**Locating the pressure at which Cs2AgSbCl6 (Fm-3m) attains a prescribed density**

This section follows a search for the pressure that gives Cs2AgSbCl6 (Fm-3m) a density of 4.29 g/cm³, within 0.04 g/cm³, the density being calculated with PBEsol in VASP. Only the settings 0, 2, 4 and 6 GPa are open to calculation, which means that the value in question has to be located within this fixed set.

Starting at 0 GPa, one obtains 3.99 g/cm³. It is known that pressure raises the density. With the current value too low, this fixes the side on which the search must continue, and the run with 2 GPa returned 4.21 g/cm³. This is closer, though not yet close enough, so we continue in the same direction to 4 GPa, where the result is 4.40 g/cm³. Although the results for 2 GPa and 4 GPa, which are neighbours among the available settings, bracket 4.29 g/cm³, neither falls within the tolerance, and the search closes without success. The closer result belongs to 2 GPa, at 4.21 g/cm³, and a linear interpolation places the target at roughly 2.8 GPa.

For reference, the table below lists every run discussed so far, arranged in the sequence in which each was made.

| pressure (GPa) | density (g/cm³) |
|---|---|
| 0 | 3.99 |
| 2 | 4.21 |
| 4 | 4.40 |